The aim here is to find the thickness of a film with (10-11) faces at which Hf2CN4 (P-3m1) attains a surface energy of 0.930 J/m², to within 0.004 J/m². The answer comes from calculations with HSE06, run in the unnamed code. Within this study, a crystal can be computed at 5.7, 8.5, 11.3 and 14.2 Å only.

An initial run is made at 14.2 Å, and it gives 0.964 J/m². With the extreme setting of the first run giving too high a result, every remaining candidate lay on a single side of it. Of these, 11.3 Å was tried next, and the calculation returned 0.957 J/m². Direction correct, distance too short: the next run goes on to 5.7 Å and gives 0.879 J/m². With the target enclosed by the runs at 5.7 Å and 11.3 Å, the search continues at 8.5 Å and obtains 0.930 J/m². The result falls within the tolerance, which concludes the search.